We sought the share of As replaced by Sn at which the lattice parameter a of Al8SbAs7 (C2) reached 13.16 Å to within 0.01 Å, using SevenNet-l3i5 calculations in SevenNet. Only the settings 0, 3.57, 7.14 and 14.29 % were accessible to the calculations.

A first run at 3.57 % gave 13.04 Å. The result fell short of the target. To find the direction, a second run followed at 7.14 %, which gave 13.08 Å.

A linear estimate from the last two runs put the target near 14.3 %, so we ran at 14.29 %, the closest setting available. It gave 13.16 Å. That result lay close enough to the target of 13.16 Å, so no further runs were made.